**Finding the pressure that gives Ta3Re7 (P3m1) a wanted lattice parameter c**

At which pressure does the lattice parameter c of Ta3Re7 (P3m1) reach 23.285 Å, within 0.008 Å? This is answered with PBEsol calculations in VASP. The available settings are 0, 2, 4 and 6 GPa. Runs at other values are not possible.

We start at 4 GPa and obtain 23.237 Å. So far the result is too low. From physics we know that pressure usually shortens the lattice parameters. Following that, the next run is at 0 GPa, which gives 23.345 Å. From the last two results, a straight line meets the target at roughly 2.2 GPa. The run at 2 GPa, the closest available, gives 23.285 Å. That is close enough to the target 23.285 Å, and the search ends after three runs.

Below is the full list of runs, in the same order as they were made.

| pressure (GPa) | c (Å) |
|---|---|
| 4 | 23.237 |
| 0 | 23.345 |
| 2 | 23.285 |